# Searching crystals that contain oxygen for a target electronic permittivity

In this example we had 9 crystals that contain oxygen and wanted to find one with an electronic permittivity of 6.0, within 0.1. We calculated the electronic permittivity with LDA in VASP 6.6.1, one candidate at a time. Before starting, we collected the band gap of every candidate from earlier calculations, as shown in the following table.

```
candidate          band gap (eV)
BaHf2PbO6 (I4mm)            3.42
ScAlO3 (R-3)                4.45
NaZnCO3F (P-6m2)            2.09
K2TaNbO6 (Fm-3m)            1.77
LiTaO3 (P4/mbm)             2.33
CaTi2PbO6 (I-42m)           1.75
KLaO2 (R-3m)                3.58
HfO2 (I4_1/amd)             4.34
NaLi3O2 (Pn-3m)             4.17
```

Our choice was guided by earlier results for crystals that contain oxygen. In those, a larger band gap had mostly come with a lower electronic permittivity.

We started with NaZnCO3F. Its electronic permittivity was 2.8.

The result was below the target. We therefore picked CaTi2PbO6, with a smaller band gap of 1.75 eV, and got 7.5.

Using a linear estimate from the last two results, we expected the target at a band gap of about 1.86 eV. Among the remaining candidates, K2TaNbO6 was nearest, at 1.77 eV. It gave 6.0.

Its result fell within the tolerance of the target, and we ended the search after three runs.